# Finding the biaxial strain in the (001) plane at which MnAu2 (I4/mmm) reaches a target Fermi velocity

Target: a Fermi velocity of 8.102 ×10⁵ m/s for MnAu2 (I4/mmm), with a tolerance of 0.070 ×10⁵ m/s. We vary the biaxial strain in the (001) plane and calculate each case with PBE in CP2K. Structure relaxation was done first, with PBEsol, and the values here build on those structures. The available runs are at -3, -1.5, 0, +1.5 and +3 % only.

At +1.5 % the result is 8.276 ×10⁵ m/s. That is too high. One run does not tell us which way to go, so we try +3 % next and get 7.947 ×10⁵ m/s. +1.5 % and +3 % are neighbouring settings, and the target of 8.102 ×10⁵ m/s lies between their results. Neither result is within the tolerance, though. The closer one is +3 %, at 7.947 ×10⁵ m/s. A straight line between the two results reaches 8.102 ×10⁵ m/s at about +2.3 %.